The aim is to find the biaxial strain in the (001) plane at which the density of PdP2 (C2/c) equals 5.742 g/cm³ to within 0.004 g/cm³. Calculations were performed with LDA in SIESTA 5.4.2. The computed settings are restricted to 0, +0.5, +1 and +1.5 %.

At 0 %, the first calculation yields 5.774 g/cm³. It is known that stretching a crystal usually lowers its density. As the value so far is too high, the next run used +1 % and yielded 5.714 g/cm³.

A linear estimate based on the last two runs gives about +0.53 %. Of the available settings, +0.5 % is closest. It yields 5.744 g/cm³. This meets the target: +0.5 %, with 5.744 g/cm³, after three runs.